Screening crystals that contain copper by density of states near the Fermi level

Which of 9 crystals that contain copper has a density of states near the Fermi level of 0.68 states/eV per atom, within 0.01 states/eV per atom? The density of states near the Fermi level is calculated with r2SCAN in the unnamed code for one candidate at a time. The crystal structures had been relaxed beforehand with PBE+D3(BJ). The following table gives the known mean atomic mass of every candidate.

```
candidate         mean atomic mass (u)
Cu2SiPbO4 (Pmmm)                    53
CuScO2 (P4/mmm)                     35
CuBr2 (C2/m)                        74
CuSnO2 (P4/nmm)                     54
InCuO2 (P4mm)                       53
Cu2TeS (P4mm)                       72
ScCuAsCl (R3m)                      55
ZnCuAsBr (R3m)                      71
GaCuO2 (P4mm)                       41
```

Among crystals that contain copper, a higher mean atomic mass has mostly gone together with a higher density of states near the Fermi level in earlier results, and the choice of candidates follows this trend.

The search starts with ScCuAsCl, which gives 0.46 states/eV per atom.

Too low a result calls for a higher mean atomic mass. The choice falls on CuBr2, whose mean atomic mass is 74 u, and it gives 0.67 states/eV per atom.

With this result the search is complete after two runs, and this crystal is the one sought.